**Search over the uniaxial strain along z for a target shortest interatomic distance of PbF2 (fluorite)**

The aim was to find the uniaxial strain along z at which the shortest interatomic distance of PbF2 (fluorite) reached 2.529 Å within 0.003 Å. This was determined from PBEsol calculations in the unnamed code. The grid of settings comprised -3, -2, -1.5, -1, -0.5, 0, +0.5, +1, +2, +2.5 and +3 % only.

A first calculation was made at 0 % and gave 2.554 Å. The run so far had given a value that was too high. The next setting, -2 %, was taken on the side indicated because stretching a crystal usually moves its atoms apart. It yielded 2.537 Å. According to a linear estimate based on the last two runs, the target lay at about -2.94 %. The next run was therefore made at -3 %, giving 2.529 Å. This agreed with the target of 2.529 Å within the tolerance, and no more runs were needed after three runs.